**Which biaxial strain in the (0001) plane brings the density of AlInO3 (P6_3/mmc) to a set value?**

For AlInO3 (P6_3/mmc), find the biaxial strain in the (0001) plane that gives a density of 5.757 g/cm³, to within 0.010 g/cm³. You compute each setting with LAK in VASP 6.6.1. For this task, you pick your runs from -1.5, -0.75, 0, +0.75 and +1.5 % and from nothing else.

A first calculation at +1.5 % gives 5.594 g/cm³.
The current value is too low. From physics we know that stretching a crystal usually lowers its density, so +0.75 % is the sensible next choice. It yields 5.639 g/cm³.
The last two runs, joined by a straight line, suggest about −1.22 %. The closest available choice is −1.5 %, and it yields 5.787 g/cm³.
Drawing a straight line through the last two results puts the target near −1.04 %. The run at −0.75 %, the nearest setting, gives 5.734 g/cm³.
The target of 5.757 g/cm³ lies between the results for −1.5 % and −0.75 %, which are neighbours among the available settings. Neither result falls within the tolerance, so the search ends without a match. The closest is −0.75 % with 5.734 g/cm³, and linear interpolation puts the target at about −1.08 %.